**Candidates among films that contain molybdenum for a chosen surface energy**

Among 13 films that contain molybdenum, one with a surface energy of 3.6 J/m² (tolerance 0.1 J/m²) is sought. The surface energy is calculated candidate by candidate using LDA in VASP 6.6.1.

Previously calculated values of the mean nearest-neighbour distance are as follows for each candidate.

```
candidate         crystal structure    film  mean nearest-neighbour distance (Å)
WMoSi4(100)                    C2/m   3.9 Å                               2.4800
TaMoC2(11-20)                 P-6m2   4.4 Å                               2.0698
ZrMo2N3(10-10)               P6_322  13.0 Å                               2.1252
TiZnMoO6(010)                    Cm   3.7 Å                               1.7918
PtMo(001)                      Pmma   4.9 Å                               2.6780
Li3AlMo2O6(100)                C2/m  13.5 Å                               1.9321
CaMoS2Cl(100)                 I-4m2   7.6 Å                               2.4056
RbFeMo2O8(10-10)              P-3m1  14.6 Å                               1.8218
MoSi2(0001)                  P6_222   8.8 Å                               2.4746
W3Mo2(100)                     C2/m  12.8 Å                               2.6136
W2MoSi5Ge(010)                 Fmm2   6.8 Å                               2.5208
NbWMo(010)                     Fmm2   6.7 Å                               2.6957
WMo4(110)                      I4/m   4.9 Å                               2.5404
```

Earlier results for films that contain molybdenum show that those with a larger mean nearest-neighbour distance mostly have a higher surface energy, which guides the choice of candidate.

1. W3Mo2(100) is tried first and gives 3.8 J/m².
2. This is too high, so a crystal with a smaller mean nearest-neighbour distance is tried next: WMo4(110), whose mean nearest-neighbour distance is 2.5404 Å. It gives 3.6 J/m².

The search is complete after two runs, as this is the crystal sought.